Which share of Pb replaced by Cd gives CsPbBr3 (cubic perovskite) a volume per atom of 43.3 Å³, within 0.4 Å³? Runs with PET-OMat-S in UPET 0.3.1 settle it. Runs can be done only at 0, 25, 50, 75 and 100 %.

We start at 50 % and obtain 39.3 Å³. The result is below the target, and the direction to move is not yet known. A run at 100 % gives 35.5 Å³. The result moved in the wrong direction. Going to the other side, at 0 %, gives 43.3 Å³. That meets the target 43.3 Å³ within the tolerance. Search complete after three runs.